# The strain along [0001] under uniaxial stress required for a target mean nearest-neighbour distance of ZnS (wurtzite)

The mean nearest-neighbour distance of ZnS (wurtzite) should reach 2.3365 Å, within 0.0004 Å. The strain along [0001] under uniaxial stress needed for this is found from Stillinger-Weber calculations in LAMMPS. Calculations are available only at the following settings: -1, -0.5, 0, +0.5 and +1 %.

Starting at 0 %, the value comes out as 2.3408 Å.

The result is too high, and because stretching a crystal usually moves its atoms apart, the next setting is −1 %. It yields 2.3327 Å.

A linear estimate from the last two runs points to about −0.53 %. The closest setting available is −0.5 %, which gives 2.3366 Å.

The result meets the target of 2.3365 Å within the tolerance, so no further run is needed. The search took three runs.

The complete sequence of runs is summarised below.

| strain (%) | mean nearest-neighbour distance (Å) |
|---|---|
| 0 | 2.3408 |
| −1 | 2.3327 |
| −0.5 | 2.3366 |